The problem is to find the thickness of a film with (100) faces at which the mean nearest-neighbour distance of Mg2InCuS4 (I-42m) reaches 2.3944 Å, within 0.0007 Å. Calculations with HSE06 in the unnamed plane-wave code are used to answer it. Calculations are available only at the following settings: 5.6, 8.4, 11.2 and 14 Å.

At 8.4 Å, the initial run gives 2.3865 Å. The result lies below the target. To learn in which direction to move, we make a second run at 11.2 Å and obtain 2.3926 Å. The change was in the right sense but too small. The next run is therefore made further on, at 14 Å, and gives 2.3943 Å. This agrees with the target within the tolerance, and the search concludes.

For reference, the table below lists every run described above, in the order in which it was made.

| thickness (Å) | mean nearest-neighbour distance (Å) |
|---|---|
| 8.4 | 2.3865 |
| 11.2 | 2.3926 |
| 14 | 2.3943 |